## Searching among crystals that contain rubidium for a chosen electronic permittivity

The aim is to find which of 12 crystals that contain rubidium has an electronic permittivity of 2.88, within 0.10. The electronic permittivity is calculated for one candidate at a time, with PBEsol in VASP. The candidates are listed below together with their band gap. Each value is taken from earlier calculations.

```json
[
  {"candidate": "Rb2PtCl4 (P4/mmm)", "band gap (eV)": 1.95},
  {"candidate": "Cs2RbI3 (I4/mmm)", "band gap (eV)": 3.82},
  {"candidate": "RbLuTe2 (R-3m)", "band gap (eV)": 1.16},
  {"candidate": "Cs3RbO4 (C2)", "band gap (eV)": 1.72},
  {"candidate": "CsRbTl2Cl6 (F-43m)", "band gap (eV)": 0.69},
  {"candidate": "RbZnF3 (cubic perovskite)", "band gap (eV)": 3.64},
  {"candidate": "RbYO2 (R-3m)", "band gap (eV)": 3.57},
  {"candidate": "RbKIBr (P4/mmm)", "band gap (eV)": 3.99},
  {"candidate": "RbKS3 (Cmc2_1)", "band gap (eV)": 1.31},
  {"candidate": "RbZnCl3 (P6_3/mmc)", "band gap (eV)": 4.09},
  {"candidate": "Rb2PtF6 (P-3m1)", "band gap (eV)": 2.58},
  {"candidate": "CsRb2Cl3 (P-3m1)", "band gap (eV)": 4.99}
]
```

Earlier results for crystals that contain rubidium point to a relation between band gap and electronic permittivity. A larger band gap mostly comes with a lower electronic permittivity. The search is guided by this relation. Beginning with RbYO2, the calculated electronic permittivity is 3.76. Since the result lies above the target, a crystal with a larger band gap is taken next: RbZnCl3, at 4.09 eV, which gives 3.08. The result is above the target. The next candidate, CsRb2Cl3, has a larger band gap of 4.99 eV and gives 2.83. This value is within the tolerance. The search thus ends after three runs with this crystal.